I looked for the share of O replaced by N at which the lattice parameter c of TiO2 (C2/m) hits 6.6538 Å (tolerance 0.0040 Å), using PET-OMat-S in UPET 0.3.1. Runs are only available at 0, 3.12, 6.25 and 12.5 %.

First run at 0 %, result 6.6415 Å. Since the starting run used an extreme setting and fell short, everything left lies on one side of it. 3.12 % is next and gives 6.6563 Å. Close enough to 6.6538 Å, so that ends the search after two runs. Interpolated, the exact value 6.6538 Å falls at about 2.59 %.